# Identification of a crystal with a specified band gap among crystals that contain lead

A crystal with a band gap of 1.27 eV, within a tolerance of 0.07 eV, is sought among 10 crystals that contain lead. Calculations are performed one crystal at a time, with rVV10 in the unnamed code.

The table below lists the formation energy of the candidates, as determined in earlier calculations.

| candidate | structure | formation energy (eV/atom) |
|---|---|---|
| Ti2PbBiO6 | R3 | -2.34 |
| Si2Pb2Te3Se3 | Cm | -0.12 |
| Sn2Pb2Te3Se3 | Cm | -0.26 |
| LaTaPb2O6 | Pmm2 | -2.41 |
| Si3Ge2PbC2 | P3m1 | 0.24 |
| GeSnPb2F8 | P4mm | -2.41 |
| Pb2TeSe | Pmc2_1 | -0.46 |
| NbPb2BiO6 | Pmm2 | -1.81 |
| Ge2SnPbSe3S | Cm | -0.41 |
| TiSnPb2S6 | Pmm2 | -0.73 |

Among crystals that contain lead, a higher formation energy has mostly been found together with a smaller band gap in earlier results, and the search is guided accordingly.

A first calculation for GeSnPb2F8 gave a band gap of 3.42 eV. Since the value was above the target, Pb2TeSe was tried next, with a higher formation energy of -0.46 eV/atom. The result was 0.45 eV. Joining the last two results by a straight line, the target corresponds to a formation energy of approximately -1.00 eV/atom. The calculation for TiSnPb2S6, the nearest remaining candidate at -0.73 eV/atom, gave 0.00 eV. Against the expected trend, TiSnPb2S6 moved the value further from the target. Factors other than the formation energy therefore play a part, and the search goes on. As the last result is too low, NbPb2BiO6, with a lower formation energy (-1.81 eV/atom), was calculated next and gave 1.26 eV. This crystal reproduces 1.27 eV within the tolerance and is therefore the one that was looked for.